The pressure at which Y8Te3SO8 (P4/mmm) reaches the band gap I was after

For Y8Te3SO8 (P4/mmm), I searched for the pressure that sets its band gap to 1.46 eV, within 0.01 eV, using rSCAN in VASP 6.6.1. I used crystal structures that had already been relaxed with PBEsol. The settings available to me were limited to 0, 2, 4 and 8 GPa.

I started at 0 GPa and got 1.41 eV. Because I had started at an extreme setting and fallen short, there was only one direction left to go. I moved to 2 GPa and obtained 1.43 eV. By a straight line through the last two points, the target should lie around 5.0 GPa. At 4 GPa, the nearest setting, the result is 1.46 eV. Since this is within the tolerance, there was no need for another run.